We ask at which strain along [111] under uniaxial stress the density of LaAlO3 (cubic perovskite) reaches 6.389 g/cm³, within 0.006 g/cm³. We answer this with PET-OMat-S calculations in UPET. Calculations are available only at -1.6, -0.8, 0, +0.8 and +1.6 %.

The initial setting is 0 %. It yields 6.422 g/cm³.

The current result is too high. It is known that stretching a crystal usually lowers its density. This points to +0.8 %, which yields 6.390 g/cm³. The target, 6.389 g/cm³, is thus met within the tolerance. In total the search took two runs.